This section determines the share of Ti replaced by Hf that brings the density of Ti5Ta3Si8 (Pmm2) to 8.30 g/cm³, to within 0.30 g/cm³, using PET-OMat-S as implemented in UPET. Calculations are available only at the settings 0, 20, 60, 80 and 100 %.

The initial run is made at 100 % and gives 10.06 g/cm³.

First run: extreme setting, value too high. Only the settings on one side remain, so 60 % comes next. Result: 8.87 g/cm³.

A further step in the same direction is needed, as the target was not yet reached. At 20 %, the result is 7.50 g/cm³.

The search ends without a suitable setting. The target of 8.30 g/cm³ falls between the results for the neighbouring settings 20 % and 60 %, yet both lie outside the tolerance. The nearest result is that of 60 %, at 8.87 g/cm³, and linear interpolation places the target at about 43 %.